Band gap target across crystals that contain bismuth

Target: band gap of 3.4 eV, tolerance 0.1 eV, among 13 crystals that contain bismuth. Band gap is computed per candidate, using mBJ in VASP. The crystal structures used here had been relaxed with PBEsol.

The table lists the known mean atomic mass of each candidate.

| candidate | mean atomic mass (u) |
|---|---|
| AlFeBi2O6 (R3) | 60 |
| Ag3BiO3 (R3c) | 83 |
| BiSbTe3 (Cc) | 143 |
| NaSn2BiO6 (Cmm2) | 57 |
| KSn2BiO6 (P4/mmm) | 58 |
| GeBi2Te4 (I-4m2) | 143 |
| GeBiSbSe4 (I-4m2) | 103 |
| SiBi12O20 (I23) | 87 |
| Li2VBiO6 (R3) | 37 |
| Li2LaBiS4 (C2/m) | 61 |
| LiMg14BiO16 (P4/mmm) | 25 |
| NaLiBi2Se4 (P4mm) | 95 |
| BiSb (P2/c) | 165 |

Earlier results for crystals that contain bismuth show that a higher mean atomic mass mostly comes with a smaller band gap. This guides the choice of candidate. Run 1, BiSb: 0.0 eV. The result is below target, so AlFeBi2O6, with a lower mean atomic mass of 60 u, is next. It gives 2.2 eV. Result too low. Next candidate LiMg14BiO16, mean atomic mass 25 u, lower than before. Result 3.3 eV. This crystal is the one the search was looking for.